Here I looked for the share of Te replaced by Se that gives MgTe (zinc blende) a mean nearest-neighbour distance of 2.639 Å, allowing a deviation of 0.010 Å. All runs used LDA in GPAW. One thing to be aware of is that the setting cannot be varied freely. Runs are possible at 0, 25, 50, 75 and 100 % and at no other values.

A first run at 75 % gives 2.578 Å. This is below the target. With only one point it is not clear in which direction to move, so I tried 25 % next, which gives 2.641 Å.

That is close enough to 2.639 Å, so no further runs were needed. Exactly 2.639 Å would lie at about 26.6 %, judging by interpolation between the runs.